# Screening crystals of space group Cmmm by density

The question is which of 14 crystals of space group Cmmm reaches a density of 5.12 g/cm³, within 0.30 g/cm³. I compute the candidates one by one with r2SCAN in the unnamed code.

Below, the candidates are listed with their known mean atomic mass.

| candidate | mean atomic mass (u) |
|---|---|
| Al3CoRu2 | 57 |
| SnPb3Se4 | 132 |
| BaMgC4 | 35 |
| TiNbPd14 | 102 |
| MgFeF4 | 26 |
| W3MoSi8 | 73 |
| SiGe2SnO8 | 35 |
| Nb3Pd | 96 |
| Mg3ZnS4 | 33 |
| ZrTi3O8 | 30 |
| Y3ZrN4 | 52 |
| Zr2SiGeO8 | 34 |
| TiW2 | 139 |
| GeSnO4 | 43 |

For crystals of space group Cmmm, a higher mean atomic mass has mostly gone with a higher density in earlier results, and this guided my choice. Mg3ZnS4 comes first, and its density is 3.20 g/cm³. That is too low, so I take a crystal with a higher mean atomic mass next: Al3CoRu2, with 57 u. It gives 7.46 g/cm³. Drawing a straight line through the last two results, I expect the target at a mean atomic mass of about 44 u. GeSnO4, with 43 u, is nearest and gives 6.62 g/cm³. The result is too high. I move to a lower mean atomic mass and try Zr2SiGeO8 (34 u), which gives 5.32 g/cm³. With this result, the search is complete. This is the crystal I was after.